The transverse strain of InAs (wurtzite) as a function of strain along [1-100] under uniaxial stress, and where it meets the target

We want to find the strain along [1-100] under uniaxial stress at which InAs (wurtzite) has a transverse strain of 0.554 %, within 0.050 %. The runs are done with PBE, using SIESTA. We should keep in mind that runs can only be made at the following settings: -2, -1, +1 and +2 %.

At -1 %, the starting point, the result is 0.280 %. The value so far is too low. Since a crystal that is stretched in one direction usually shrinks across it, the next setting should lie on the side this indicates, and so we take -2 %, which gives 0.549 %. That meets the tolerance, and we can stop after two runs.